The task is to find a crystal with a maximum zone-centre phonon frequency without LO shift of 116.1 cm⁻¹ among 13 elemental crystals. A result within 7.0 cm⁻¹ counts. We run r2SCAN in VASP, one candidate at a time.

From earlier calculations, we have the following values of mean nearest-neighbour distance.

```
candidate,structure,mean nearest-neighbour distance (Å)
Au,R-3m,2.8922
Sc,hcp,3.2303
Sn,diamond,2.8428
Ru,hcp,2.6422
Cu,P6_3/mmc,2.5255
Pb,diamond,3.0084
Ge,P4_32_12,2.4870
Sn,I4_1/amd,3.0423
Te,P3_121,2.8345
Pd,P6_3/mmc,2.7595
Tm,hcp,3.5862
Si,diamond,2.3555
Pt,P6_3/mmc,2.7640
```

Here a rule from elemental crystals helps. As the mean nearest-neighbour distance goes up, the maximum zone-centre phonon frequency without LO shift mostly goes down in these crystals. We choose accordingly.

The first candidate is Cu. Its maximum zone-centre phonon frequency without LO shift comes out at 253.7 cm⁻¹. Above the target, so the next candidate should have a larger mean nearest-neighbour distance. Au, at 2.8922 Å, gives 117.1 cm⁻¹. So this is the crystal that matches the target of 116.1 cm⁻¹. The search ends.